Finding the strain along [001] under uniaxial stress that gives CoNi3B2 (Fmm2) its desired uniaxial stress

Calculations with PET-OMat-S, performed in UPET 0.3.1, are used to locate the strain along [001] under uniaxial stress at which CoNi3B2 (Fmm2) has a uniaxial stress of -11.50 GPa, within 1.00 GPa. Within this study, a crystal can be computed at -3, -1.5, +1.5 and +3 % only.

The search begins at +3 %, where the result is 8.89 GPa.

It is well established that more stretching needs more tensile stress. As the current result was too high, the setting -1.5 % was the sensible next choice, and it returned -5.37 GPa.

A linear estimate from the two most recent results points to roughly -3.4 %. The closest setting that can be used is -3 %, and it yields -11.25 GPa.

The value is acceptably close to -11.50 GPa, and no further runs are required.